We searched for the biaxial strain in the (0001) plane that brings the minimum direct gap of WMoSe4 (P-3m1) to 0.93 eV within 0.02 eV, using PBE+D3(BJ) in GPAW. The possible settings are 0, +1.5, +3 and +4.5 %, and no others.

Starting at 0 %, we obtain 1.30 eV. With the first run at an extreme setting and its value too high, the search can only continue to one side. +1.5 % gives 1.16 eV. A straight line through the last two runs reaches the target near +4.0 %. The nearest available setting, +4.5 %, gives 0.92 eV. The target, 0.93 eV, is met within tolerance, and the search ends.